For HfSiC2 (R3m), the biaxial strain in the (0001) plane was sought at which the calculated volume per atom equals 12.948 Å³ within 0.010 Å³. All runs used PBEsol in Quantum ESPRESSO. At -0.5, 0, +0.5 and +1 %, and at no other setting, runs could be performed.

At 0 %, the initial value is 13.044 Å³. The value obtained so far is too high. Since stretching a crystal usually gives it more volume, the next run uses −0.5 %, which gives 12.948 Å³. Since this is within the tolerance, no further runs are needed, and the search is complete after two runs.